Among 15 crystals that contain aluminium, the one sought has an effective hole mass of 0.783 mₑ, allowing 0.060 mₑ. Its effective hole mass is obtained candidate by candidate with PBE in VASP 6.6.1.

Earlier calculations give the band gap of each candidate, as listed below.

| candidate | band gap (eV) |
|---|---|
| Al8In2Sb4AsP5 (Cm) | 0.55 |
| AlGa2SbP2 (I-4m2) | 0.44 |
| Sc2AlN3 (C2/c) | 0.56 |
| Al2In3P5 (Imm2) | 1.18 |
| Al2CuAgSe4 (Pc) | 0.83 |
| ZrAl2PbO6 (R32) | 2.20 |
| Al3Ga2BN6 (P31m) | 3.23 |
| AlInCu2O4 (P2/m) | 0.94 |
| CeAl2PbO6 (R32) | 0.39 |
| CaHfAl2O6 (Imm2) | 4.18 |
| AlGaB4As6 (Cm) | 0.31 |
| Al2SiO5 (Pnma) | 4.96 |
| ScAlIn2N4 (Pm) | 1.16 |
| ScAlBr2Cl4 (P-1) | 2.07 |
| AlGaB2N4 (Pm) | 3.83 |

Earlier results for crystals that contain aluminium show that those with a larger band gap mostly have a larger effective hole mass. This guides the choice among the candidates.

A first calculation, for CaHfAl2O6, yields 1.186 mₑ. Too high a value calls for a smaller band gap. The candidate Al3Ga2BN6, with 3.23 eV, is calculated next and gives 0.580 mₑ. A straight line through the last two results puts the target at a band gap of about 3.55 eV. Of the remaining candidates, AlGaB2N4 comes nearest (3.83 eV) and gives 0.813 mₑ. This is the crystal the search was looking for, found after three runs.